A crystal with a maximum zone-centre phonon frequency without LO shift of 351.0 cm⁻¹, within 5.0 cm⁻¹, was sought among 13 crystals of space group Cm that contain phosphorus. The maximum zone-centre phonon frequency without LO shift was calculated for one candidate after another with PET-OMat-S in UPET 0.3.1.

For each candidate the bulk modulus was known beforehand from earlier calculations, as shown in the following table.

| candidate | bulk modulus (GPa) |
|---|---|
| Al2In3As2P3 | 62 |
| Al5As3P2 | 73 |
| AlGa5As2P4 | 71 |
| Al5GaAs3P3 | 73 |
| In8SbP7 | 53 |
| Ga8SbP7 | 69 |
| TiAlIn4As5P | 54 |
| Y2Sc3InP6 | 85 |
| Al5GaSbP5 | 73 |
| Al8SbP7 | 75 |
| Ga4SbAs2P | 57 |
| Al3In3As4P2 | 60 |
| GaIn7Sb7P | 39 |

For crystals of space group Cm that contain phosphorus, a higher bulk modulus has been found in earlier results to go mostly with a higher maximum zone-centre phonon frequency without LO shift. The choice was guided by this.

1. First, TiAlIn4As5P was calculated, with a result of 313.6 cm⁻¹.
2. Too low a result was obtained, and the next candidate, Al2In3As2P3, was picked for its higher bulk modulus of 62 GPa. Its result is 405.6 cm⁻¹.
3. A linear estimate from the last two results places the target at a bulk modulus of about 57 GPa. The nearest remaining candidate is Ga4SbAs2P, at 57 GPa, which gave 329.8 cm⁻¹.
4. A straight line through the last two results puts the target at a bulk modulus of about 58 GPa. Of the candidates left, Al3In3As4P2 comes nearest (60 GPa), and it gave 368.5 cm⁻¹.

No crystal meeting the criteria was identified in four runs. A bulk modulus in the range 57 GPa to 60 GPa is indicated by the results and by the rule used for the search, but no candidate that has not yet been tried lies in that range. The best result, 368.5 cm⁻¹, was obtained for Al3In3As4P2.